Calculations with r2SCAN in the unnamed plane-wave code are performed on one candidate at a time to find which of 12 crystals that contain calcium has an effective electron mass of 0.25 mₑ, within 0.02 mₑ. For each candidate, the band gap obtained in earlier calculations is given in the table below.

<table>
<tr><th>candidate</th><th>structure</th><th>band gap (eV)</th></tr>
<tr><td>CaCdSi2O6</td><td>C2/c</td><td>4.284</td></tr>
<tr><td>SrCa3Nb2O9</td><td>P-3m1</td><td>3.488</td></tr>
<tr><td>Ca3ZnF8</td><td>Pm-3m</td><td>5.882</td></tr>
<tr><td>Ca2ZrHfO6</td><td>P4/mmm</td><td>4.036</td></tr>
<tr><td>BaSrCa2Sb2O</td><td>I4mm</td><td>1.003</td></tr>
<tr><td>CaSnO3</td><td>cubic perovskite</td><td>2.602</td></tr>
<tr><td>CaHfAl2O6</td><td>P4/mmm</td><td>2.647</td></tr>
<tr><td>CaPbO3</td><td>R-3</td><td>1.982</td></tr>
<tr><td>BaCaHf2O6</td><td>I-42m</td><td>4.699</td></tr>
<tr><td>Ca3MgC4N8</td><td>R-3m</td><td>4.003</td></tr>
<tr><td>CaBe3O4</td><td>I-42m</td><td>5.738</td></tr>
<tr><td>Ca4BiSbO</td><td>I4mm</td><td>1.264</td></tr>
</table>

The choice of candidates was guided by earlier results for crystals that contain calcium, according to which those with a larger band gap mostly show a larger effective electron mass.

1. Calculation of CaCdSi2O6 as the first candidate yields 0.43 mₑ.
2. This result is too high, so a crystal with a smaller band gap is taken next: CaHfAl2O6, with a band gap of 2.647 eV. It gives 0.60 mₑ.
3. The value for CaHfAl2O6 does not follow the rule of thumb and lies further from the target. Other factors besides the band gap must therefore play a role, and the search goes on. To lower the result, a crystal with a smaller band gap is selected: BaSrCa2Sb2O (1.003 eV). Its calculation yields 0.21 mₑ.
4. A linear estimate from the two most recent results suggests a band gap of roughly 1.172 eV. The closest candidate left is Ca4BiSbO, at 1.264 eV, which yields 0.24 mₑ.

The target of 0.25 mₑ is reached within the tolerance, and the search was completed after four runs with this crystal.